At what share of Te replaced by Se does GeSnTe2 (Cm) reach a volume per atom of 28.841 Å³, to within 0.200 Å³? Calculations with r2SCAN in VASP 6.6.1 can settle this. Only the following settings are available for the runs: 0, 25, 50, 75 and 100 %.

The first run, at 100 %, gives 25.872 Å³.

The first run already used the setting at the end of the range, and the value came out too low. That leaves only the settings on one side to try, so the next run was 75 %. It gave 27.052 Å³.

That step went the right way but not far enough, so the next run is further on, at 50 %. It gives 28.362 Å³.

We moved toward the target but didn't reach it, so I continued to 0 %, which gives 30.458 Å³.

With the target bracketed by 0 % and 50 %, the next step is 25 %, which gives 29.376 Å³.

Neither 25 % nor 50 % is within the tolerance, although the target of 28.841 Å³ sits between their results and no setting lies between them. The closest result belongs to 50 %: 28.362 Å³. A linear estimate places the target at about 38 %.

Here is the full list of runs, in the order I ran them:

\begin{tabular}{lr}
\hline
share replaced (\%) & volume per atom (Å³) \\
\hline
100 & 25.872 \\
75 & 27.052 \\
50 & 28.362 \\
0 & 30.458 \\
25 & 29.376 \\
\hline
\end{tabular}